Tuning the density of states near the Fermi level of SrPt2 (cubic Laves) by share of Pt replaced by Pd

At which share of Pt replaced by Pd does the density of states near the Fermi level of SrPt2 (cubic Laves) reach 0.491 states/eV per atom, within 0.005 states/eV per atom? We answer this with calculations using PBEsol in GPAW 26.7.0. Only the following settings can be used in a run: 0, 25, 50, 75 and 100 %.

Run 1 is at 50 % and gives 0.520 states/eV per atom. The value is above the target. With only one run we cannot tell which way to move, so we try 100 %. The result is 0.460 states/eV per atom. A linear estimate from the last two runs puts the target near 74 %. We use the closest available setting, 75 %. It gives 0.493 states/eV per atom. This result is within the tolerance, and the search ends after three runs.